We want the mean nearest-neighbour distance of Pt2Si (I4/mmm) to come to 2.4620 Å, within 0.0020 Å, by changing the share of Si replaced by Ge. Calculations with PBEsol in VASP show when it does. The choice is limited to 0, 25, 50, 75 and 100 %, the only settings at which runs can be made.

At 75 %, the first result is 2.4851 Å.

We are too high, and a single run says nothing about the direction. So we also run at 100 %, which gives 2.5305 Å.

That step went the wrong way, so we try 50 %, on the other side. It gives 2.4823 Å.

Draw a straight line through the last two results: it hits the target near 29 %. The nearest setting we can use is 25 %, and it gives 2.4674 Å.

That step went the right way but not far enough, so we go on to 0 %. It gives 2.4632 Å.

The result is within the tolerance, so no more runs are needed. The search took five runs.